The aim was to find, among 14 arsenic-doped crystals that contain selenium, a crystal whose substitution energy is 1.03 eV to within 0.08 eV. Each candidate was calculated separately using PET-OMat-S+D3(BJ) in UPET.

Earlier calculations provide the change in volume per atom for every candidate, as shown in the following table.

```
candidate     crystal structure                      defect  change in volume (%)
Mo4TeSe4S3                   Cm  As-doped, cell of 24 atoms                  -0.6
Ga3InSe3S                  P3m1  As-doped, cell of 32 atoms                  -0.3
Mo2SeS3                    P3m1  As-doped, cell of 24 atoms                  -0.1
Bi2Sb2Te3Se3                R3m  As-doped, cell of 40 atoms                  -1.5
W4SeS7                     P3m1  As-doped, cell of 36 atoms                   0.1
InSbTe2Se                   R3m  As-doped, cell of 35 atoms                  -1.6
WMo3Se5S3                  P3m1  As-doped, cell of 36 atoms                  -0.1
Hf4SeS7                    P3m1  As-doped, cell of 36 atoms                   0.4
ZnSe2                      Pa-3  As-doped, cell of 24 atoms                  -0.2
Mo2Se3S                  Pmn2_1  As-doped, cell of 24 atoms                  -0.7
BiSbSe2I2                Pmn2_1  As-doped, cell of 24 atoms                  -0.5
HfSnSeS3                   P3m1  As-doped, cell of 24 atoms                  -0.3
GaIn3TeSe3                 P3m1  As-doped, cell of 32 atoms                  -0.6
Al2Se3                       Cc  As-doped, cell of 30 atoms                  -0.1
```

The choice of the next candidate is guided by earlier results for arsenic-doped crystals that contain selenium, in which a larger change in volume per atom mostly coincided with a higher substitution energy.

1. The calculation for As-doped Mo2SeS3, the first candidate, gives 1.59 eV.
2. That is too high, so the next candidate should have a smaller change in volume per atom: As-doped Mo4TeSe4S3, at -0.6 %. It gave 1.09 eV.

The search ends with As-doped Mo4TeSe4S3, whose result of 1.09 eV meets the target.